## A target transverse speed of sound and where to find it among crystals of space group Pc

Among 10 crystals of space group Pc, one is sought whose transverse speed of sound is 3.331 km/s within 0.070 km/s. Calculations with SevenNet-0 in SevenNet are run on one candidate after another.

Earlier calculations give the mean nearest-neighbour distance for each candidate:

```
candidate  mean nearest-neighbour distance (Å)
Al3InO6                                 1.9137
HfNbO4                                  2.0861
HfGeO4                                  1.8845
Mg2SiGeN4                               1.8699
Li2Ga2S3O                               2.0781
Zn2SiGeN4                               1.8618
HfCd2SiN4                               1.9650
Li2Ga2SO3                               1.9633
LuTaO4                                  1.9688
Cd2SiGeN4                               1.9202
```

For crystals of space group Pc, the mean nearest-neighbour distance and the transverse speed of sound have mostly moved in opposite directions in earlier results. So we pick candidates with that in mind.

The search opens with Al3InO6, whose transverse speed of sound is 4.374 km/s. That is above the target. A crystal with a larger mean nearest-neighbour distance should help, so LuTaO4 (1.9688 Å) is next, giving 2.461 km/s. By a linear estimate, the target needs a mean nearest-neighbour distance of about 1.9437 Å. Among the remaining crystals, Li2Ga2SO3 is closest at 1.9633 Å. Its result is 2.865 km/s. The result is too low. We move to Cd2SiGeN4, whose mean nearest-neighbour distance is smaller at 1.9202 Å, and get 3.343 km/s. Found it after four runs. The search ends.